The search covers 12 crystals that contain molybdenum and stops at one whose volume per atom is 18.2 Å³, within 0.7 Å³. Calculations use PBE in the unnamed code, one candidate per run.

The mean atomic mass of each candidate is already known and is listed below.

```
candidate	structure	mean atomic mass (u)
NiMoSi3	P6/mmm	47.8
Ni3Mo2Si	Cmmm	66.0
MoPb2	P6/mmm	170.1
Mo3H	I4/mmm	72.2
W3Mo	Fm-3m	161.9
Ta4Mo	P4/mmm	163.9
MoP3	Cu3Au type	47.2
HfMo	CsCl type	137.2
MgHfMo4B12	P-3m1	39.8
HfMoTe6	Pm	130.0
RuMoB4	F-43m	40.0
W2Mo	P-3m1	154.5
```

Earlier results for crystals that contain molybdenum show that those with a higher mean atomic mass mostly have a larger volume per atom. The search uses this to choose the next candidate.

The first run, for RuMoB4, yields a volume per atom of 14.4 Å³. To raise the result, the search moves to a higher mean atomic mass, choosing Mo3H (72.2 u). Its result is 12.5 Å³. For Mo3H, the result moved the wrong way. The mean atomic mass is therefore not the only factor, and the search continues. With the value too low, HfMo follows, with a higher mean atomic mass of 137.2 u. It yields 18.4 Å³. This crystal is the one that was looked for, and the search ends after three runs.